The search ran over 12 films with (110) faces that contain gold, looking for a surface energy of 0.295 J/m² within 0.040 J/m². Candidates were calculated one after another with PBE in GPAW. Here is the mean nearest-neighbour distance for each candidate, as known from earlier calculations.

```
candidate      crystal structure    film  mean nearest-neighbour distance (Å)
ScAuSn(110)         half-Heusler   4.6 Å                                2.729
CoAuSi2(110)              Pmc2_1   9.0 Å                                2.312
LaMgAlAu(110)              F-43m   7.6 Å                                2.971
In4Au(110)                  Ccce   8.6 Å                                2.830
Au(110)                      fcc  13.3 Å                                2.889
InAu(110)                 P4/mmm  10.7 Å                                2.977
RbKAu2(110)              Heusler  11.6 Å                                3.474
KNaAu2(110)               P4/mmm  10.7 Å                                3.071
AuPt(110)                 P4/mmm   6.0 Å                                2.814
Ga2Au(110)          antifluorite   8.8 Å                                2.692
CrAu4(110)                  I4/m   9.3 Å                                2.819
ScAuGe(110)         half-Heusler   6.7 Å                                2.710
```

We relied on a trend from earlier results for films with (110) faces that contain gold: a larger mean nearest-neighbour distance mostly came with a lower surface energy.

The first candidate was Ga2Au(110), and its surface energy came out as 0.651 J/m². That was too high, so the next crystal had a larger mean nearest-neighbour distance. It was Au(110), with 2.889 Å, and it gave 0.893 J/m². This time the rule of thumb failed. Au(110) took us further from the target, so the mean nearest-neighbour distance was not all that counted. We kept going. Since the result was above the target, we moved to a larger mean nearest-neighbour distance and took RbKAu2(110) (3.474 Å), which gave 0.157 J/m². It was too low, so we went for a crystal with a smaller mean nearest-neighbour distance. That was KNaAu2(110), at 3.071 Å, and it came out at 0.217 J/m². The value was too low. Next came InAu(110), a crystal with a smaller mean nearest-neighbour distance (2.977 Å), and it gave 0.323 J/m². So this crystal was the one, and the search ended.